The search covers 9 crystals of space group R-3m and seeks a volume per atom of 16.31 Å³, within 0.20 Å³. The volume per atom of each candidate is calculated separately with MACE-MPA-0 in MACE.

The table below lists each candidate together with its mean atomic mass, which is known beforehand.

| candidate | mean atomic mass (u) |
|---|---|
| Nb2NiIrSi2 | 82 |
| Zr4HfCN4 | 61 |
| LiCuH2 | 18 |
| TaNiSi4 | 59 |
| Hf5P4C | 103 |
| MnW3 | 152 |
| In2SbAs | 107 |
| InAlN2 | 42 |
| CoPdSi4 | 46 |

Within crystals of space group R-3m, earlier results link a higher mean atomic mass to a larger volume per atom in most cases. The candidates are chosen accordingly.

First, CoPdSi4 is calculated, giving a volume per atom of 14.49 Å³. Too low a value calls for a higher mean atomic mass, so Zr4HfCN4 (61 u) follows. It gives 12.28 Å³. The calculation for Zr4HfCN4 did not bring the result closer to the target, which shows that factors other than the mean atomic mass play a part. The search goes on. Because the result is too low, Hf5P4C is calculated next. Its mean atomic mass of 103 u is higher, and it yields 16.53 Å³. The result lies above the target. The search therefore moves to Nb2NiIrSi2, whose mean atomic mass is lower at 82 u, and obtains 16.40 Å³. This is the crystal that was looked for, and the search ends.